The strain along [001] under uniaxial stress is sought at which SiGeO4 (I4_1md) has a band gap of 5.18 eV, with a tolerance of 0.01 eV. Calculations with GLLB-SC in GPAW decide the question. The geometries were taken from a prior relaxation with PBEsol. Only the settings 0, +0.75, +1.5 and +2.25 % can be computed.

Run 1: at 0 %, result 5.28 eV. With +0.75 %, the next run gives 5.18 eV. This setting was chosen because the first run, made at the outermost available setting, gave a value above the target, which leaves settings on one side only. The deviation from 5.18 eV is within the tolerance. The search is complete after two runs.